The pressure at which Al3InAs2P2 (Pmm2) reaches a target volume per atom

We determine the pressure for which the volume per atom of Al3InAs2P2 (Pmm2) equals 22.50 Å³ within 0.02 Å³, and we do so by running GFN1-xTB calculations in tblite. Our runs are limited to the settings 0, 0.5, 1 and 1.5 GPa.

We begin with a run at 1.5 GPa, which gives 22.19 Å³. So far the result is too low. We know that pressure lowers the volume per atom. This points to 1 GPa, which yields 22.34 Å³. A straight line through the last two runs reaches the target at about 0.47 GPa. The nearest available setting is 0.5 GPa, which gives 22.50 Å³. The result falls within the tolerance, so no further run is needed.